### Finding the pressure at which Al3As2P (Imm2) reaches a given mean nearest-neighbour distance

The task is to find the pressure that brings the mean nearest-neighbour distance of Al3As2P (Imm2) to 2.384 Å, within 0.003 Å. Each run is a calculation with GFN1-xTB in tblite. Only the settings 0, 1.5, 3 and 6 GPa can be computed. Values between them are not available.

The first run, at 1.5 GPa, gives 2.368 Å. The current value is too low. We recall that pressure usually brings the atoms closer together. This points to 0 GPa as the next setting, and the calculation gives 2.384 Å. At 0 GPa, the result of 2.384 Å is acceptable. The search is complete.